Here 9 crystals that contain selenium are searched for a bulk modulus of 44.1 GPa, within 0.7 GPa. PET-MAD-S 1.6 runs in UPET take them one after another.

The volume per atom of every candidate is known from earlier calculations and listed below.

<table>
<tr><th>candidate</th><th>volume per atom (Å³)</th></tr>
<tr><td>Cd6Te2SeS3 (P3m1)</td><td>28.962</td></tr>
<tr><td>Ca2TeSe (P4/mmm)</td><td>29.449</td></tr>
<tr><td>CuAg2AsSe4 (Aem2)</td><td>24.317</td></tr>
<tr><td>HfTiSe4 (Pc)</td><td>21.658</td></tr>
<tr><td>Cd5HgTe4Se2 (P3m1)</td><td>33.147</td></tr>
<tr><td>Ba2CdSe2F2 (P-4m2)</td><td>25.098</td></tr>
<tr><td>TiAg4Se2S2 (Fmm2)</td><td>23.520</td></tr>
<tr><td>SiSn3Se8 (C2/m)</td><td>25.410</td></tr>
<tr><td>In4Cu4Se5S3 (Imm2)</td><td>23.246</td></tr>
</table>

In earlier results on crystals that contain selenium, volumes per atom and bulk moduli mostly move in opposite directions: a larger volume per atom, a lower bulk modulus. That guides the choice.

Cd5HgTe4Se2 comes first, with a bulk modulus of 40.2 GPa. The last result is below the target, so the search moves to a smaller volume per atom. Ca2TeSe, with 29.449 Å³, gives 43.9 GPa. With this result, the crystal sought is identified.